Target lattice parameter a for SiGe (C2/m): search over share of Ge replaced by Sb

Calculations with r2SCAN in VASP are used to determine the share of Ge replaced by Sb at which the lattice parameter a of SiGe (C2/m) equals 17.191 Å, within 0.009 Å. Runs can be performed at 0, 5.56, 8.33 and 16.67 %, and at no other setting.

A first calculation at 5.56 % gives 17.170 Å. The value is too low. One run does not indicate the direction, so a second run follows at 8.33 %, giving 17.193 Å. This meets the target within the tolerance. In total, two runs were needed. Interpolation between the runs gives about 8.09 % as the setting for exactly 17.191 Å.